### Adjusting biaxial strain in the (10-10) plane to reach a chosen volume per atom in TiMoN2 (P-6m2)

Calculations with PBEsol in VASP were used to find the biaxial strain in the (10-10) plane that brought the volume per atom of TiMoN2 (P-6m2) to 9.257 Å³, within 0.020 Å³. The runs were limited to -3, -2, -1 and 0 %. No other settings were possible.

The series began at 0 %, with a result of 9.658 Å³. The value so far was too high. Since stretching a crystal usually gives it more volume, the next run used -1 %, on the side this pointed to, and gave 9.522 Å³. A straight line through the last two runs reached the target at about -2.9 %. The nearest available setting was -3 %, which gave 9.256 Å³. The search ended here, since the result was inside the tolerance. Total: three runs.